### Screening crystals of space group P4mm by formation energy

Problem: which of 10 crystals of space group P4mm has a formation energy of -0.359 eV/atom, within 0.050 eV/atom? The formation energy is calculated with LDA in SIESTA, one candidate at a time.

From earlier calculations, the mean nearest-neighbour distance of every candidate is known. The values are:

| candidate | mean nearest-neighbour distance (Å) |
|---|---|
| Cs3TaNb2O9 | 2.09 |
| VSiGe | 2.56 |
| Cu3Ag3Au2 | 2.62 |
| CoRhSb2O6 | 1.99 |
| MoSiGe | 2.60 |
| Cu2PbAsP | 2.48 |
| Ag3Au2Pd3 | 2.77 |
| GeSnCl2O2 | 2.38 |
| Li2Be2CS | 2.05 |
| WSiGe | 2.61 |

Among crystals of space group P4mm, a larger mean nearest-neighbour distance has mostly gone with a higher formation energy in earlier results. The search uses this as a guide.

The first candidate is Cs3TaNb2O9. Its formation energy comes out at -2.934 eV/atom.

Too low, so a larger mean nearest-neighbour distance is chosen: Ag3Au2Pd3, at 2.77 Å. Result: -0.082 eV/atom.

From the last two results, a straight line places the target near a mean nearest-neighbour distance of 2.70 Å. Nearest among those left: Cu3Ag3Au2 (2.62 Å). Result: 0.003 eV/atom.

Against expectation, Cu3Ag3Au2 moved the result away from the target. The mean nearest-neighbour distance alone does not determine the outcome. The search goes on. To lower the result, VSiGe is taken next, with a smaller mean nearest-neighbour distance of 2.56 Å. It gives -0.337 eV/atom.

The result is within the tolerance, so this is the crystal that was looked for.